The aim is to find which of 8 crystals of space group I222 has a volume per atom of 26.1 Å³ to within 0.5 Å³. Candidates are taken one at a time and calculated with SevenNet-l3i5 in SevenNet 0.13.0.

Each candidate's mean atomic mass is already available and is shown in the table.

<table>
<tr><th>candidate</th><th>mean atomic mass (u)</th></tr>
<tr><td>BaAg2SnS4</td><td>75.0</td></tr>
<tr><td>GaInS2</td><td>62.2</td></tr>
<tr><td>RbNaO6</td><td>25.6</td></tr>
<tr><td>ZrHf4SnO12</td><td>62.0</td></tr>
<tr><td>GaInTe2</td><td>109.9</td></tr>
<tr><td>HfTa4NbSi12</td><td>74.0</td></tr>
<tr><td>Zr6HfMoO16</td><td>44.9</td></tr>
<tr><td>GaInSe2</td><td>85.6</td></tr>
</table>

In crystals of space group I222, as earlier results show, the volume per atom is mostly larger when the mean atomic mass is higher. This served as our guide in the search. For GaInSe2, the first candidate, the calculated volume per atom is 26.7 Å³. Since the value is too high, the next choice is BaAg2SnS4, with a lower mean atomic mass of 75.0 u. Its result is 26.2 Å³. This is within the tolerance of the target value, so this crystal is the one we wanted and no further candidates need to be checked.